Choosing the pressure for HfW3Mo2N6 (C2/m) to reach a set density

For HfW3Mo2N6 (C2/m), the aim is a density of 13.40 g/cm³ within 0.01 g/cm³. The pressure is varied, and each setting is calculated with PBE in VASP 6.6.1. The calculations are restricted to the following settings: 0, 2, 4 and 6 GPa.

We begin at 0 GPa, which yields 13.32 g/cm³. With the value too low, the choice of the next setting follows from the fact that pressure raises the density. Accordingly, 4 GPa is tried next, and it yields 13.48 g/cm³. Based on a linear estimate through the last two runs, the target should lie at about 2.0 GPa. At 2 GPa, the nearest available setting, the result is 13.40 g/cm³. This is within the tolerance, and the search ends with three runs in total.

The complete set of runs, in order of execution, is given in the table that follows.

```
pressure (GPa)	density (g/cm³)
0	13.32
4	13.48
2	13.40
```